The goal is the pressure that brings the density of Li2O (antifluorite) to 2.12 g/cm³, within 0.01 g/cm³. We calculate with PET-OMAD-S in UPET 0.3.1. Runs exist only at the following settings: 0, 2, 4 and 8 GPa.

Starting at 4 GPa, the calculation gives 2.16 g/cm³. The value so far is too high. Since pressure raises the density, the search moves to 0 GPa, which gives 2.07 g/cm³. A straight line through the two latest runs hits the target at roughly 2.2 GPa. At 2 GPa, the nearest available setting, the result is 2.12 g/cm³. That matches the target of 2.12 g/cm³ within the tolerance, and the search ends after three runs.